Looking through crystals of space group Cm that contain oxygen for a given density

Our task is to find, among 14 crystals of space group Cm that contain oxygen, a crystal with a density of 5.380 g/cm³, within 0.100 g/cm³. Each candidate gets its own PBE calculation in Quantum ESPRESSO.

Here is the mean atomic mass for all the candidates, known before we begin:

```
candidate,mean atomic mass (u)
Bi3SbPClO4,87.9
La2SiGeO7,44.6
MnFeAs2O6,35.7
Mg4CdO5,29.0
Y2SiGeO7,35.5
ScGa2InO6,39.5
ScGaO3,32.5
MgBeO2,16.3
La4Lu2ScAlO12,58.5
Sc2SiGeO7,27.5
BaSrTi2O6,41.7
HfTi3O8,37.5
LuAlGa2O6,43.7
MgZn4CdO6,41.2
```

Earlier results for crystals of space group Cm that contain oxygen show that those with a higher mean atomic mass mostly have a higher density. We use that to pick which candidate to try.

First up is MgZn4CdO6. It comes out at 5.262 g/cm³.

That is too low, so we pick a crystal with a higher mean atomic mass: LuAlGa2O6, at 43.7 u, which gives 6.222 g/cm³.

Since we're above the target, we try BaSrTi2O6, with its lower mean atomic mass of 41.7 u. It gives 5.375 g/cm³.

So this is the crystal we are looking for, and we stop after three runs.